The task in this entry is to find the pressure at which the minimum optical phonon frequency of CdS (wurtzite) comes to 43.6 cm⁻¹, with a tolerance of 0.7 cm⁻¹. I use PBEsol in VASP 6.6.1. Only the settings 0, 1, 2, 3 and 4 GPa are open to calculation.

A first calculation at 3 GPa yields 33.6 cm⁻¹. The value is below the target. A single run does not tell me the direction, so I try 1 GPa next and get 41.6 cm⁻¹.

That moved toward the target without reaching it. I continue in the same direction to 0 GPa and get 44.0 cm⁻¹. This result lies close enough to 43.6 cm⁻¹, and the search ends after three runs.